Solution: choosing one of the crystals that contain arsenic by its effective electron mass

Problem: which of 14 crystals that contain arsenic has an effective electron mass of 0.31 mₑ, within 0.02 mₑ? I calculate the effective electron mass with mBJ in VASP, one candidate at a time. I did not relax the structures again, as this had been done beforehand with PBEsol. Here is the minimum direct gap of each candidate as known from earlier calculations.

```
candidate   structure  minimum direct gap (eV)
Al5Sb3As2       I-4m2                    1.447
Al3As2P          P3m1                    2.948
Al5As2P3          R3m                    2.873
B2SbAs            R3m                    1.925
Mg2AsI           P3m1                    1.696
AlGa3SbAs3         Pm                    0.704
AlGa3AsP3         R3m                    2.342
Li2BiAsO6          R3                    2.902
AlGaInAs3        P3m1                    1.046
In3As2P          P3m1                    0.837
LiAsO3           R-3c                    4.352
MgZnAs2O7          C2                    4.626
Ga3As2P          P3m1                    1.877
AlIn2AsP2       I-4m2                    1.778
```

Among crystals that contain arsenic, a larger minimum direct gap has mostly gone with a larger effective electron mass in earlier results, and this guides my choice. I begin with Ga3As2P and get an effective electron mass of 0.15 mₑ. Too low. I move to a larger minimum direct gap and choose Al5As2P3 (2.873 eV), which gives 0.37 mₑ. A linear estimate from the last two results gives a minimum direct gap of about 2.601 eV. The closest remaining candidate is AlGa3AsP3 (2.342 eV), which yields 0.37 mₑ. The value is too high, so the next candidate is B2SbAs, with a smaller minimum direct gap of 1.925 eV. It yields 0.32 mₑ. This crystal is the answer, and I need no further candidates.